Controlling the mean nearest-neighbour distance of Sc3Si2N3O4 (I-4m2) with the pressure

Our aim is a mean nearest-neighbour distance of 1.8849 Å for Sc3Si2N3O4 (I-4m2), within 0.0010 Å, by choosing the pressure. We find the right setting through PBEsol calculations done with Quantum ESPRESSO. For this question, results are available only for 0, 2.5, 5, 7.5 and 10 GPa.

The first run, at 0 GPa, gives 1.9085 Å. The result is too high. Physics helps with the next choice here: pressure usually brings the atoms closer together. Following this, we move to 2.5 GPa, which gives 1.9026 Å. If we draw a straight line through the last two results, it meets the target near 10.0 GPa. We therefore run at 10 GPa, the closest available setting, and obtain 1.8850 Å. With this, the target of 1.8849 Å is met within the tolerance, and we stop.